The task is to find, among 10 crystals of two elements, a crystal whose minimum direct gap is 7.09 eV within 0.20 eV. Each candidate is calculated in turn with HSE06, using VASP 6.6.1. The geometries are those obtained by relaxing each crystal with PBEsol. The mean atomic mass of each candidate is already known and is listed below.

```
candidate,mean atomic mass (u)
PtS (P4_2/mmc),113.6
RuP2 (Pnnm),54.3
GeO2 (P3_121),34.9
SbBr3 (P6_3),90.4
NaI (rock salt),74.9
PbBr2 (Pnma),122.3
HfO2 (P2_1/c),70.2
TiO2 (P3_221),26.6
YF3 (P-3m1),36.5
CaCl2 (Pnnm),37.0
```

The choice of candidate rests on a trend from earlier results for crystals of two elements. Those with a higher mean atomic mass mostly show a smaller minimum direct gap. We start with PbBr2 and obtain 4.19 eV. This is too low, so the next candidate has a lower mean atomic mass: NaI, at 74.9 u. It gives 4.77 eV. The result is too low. With a lower mean atomic mass of 37.0 u, CaCl2 is next and gives 7.10 eV. CaCl2 meets the target with 7.10 eV.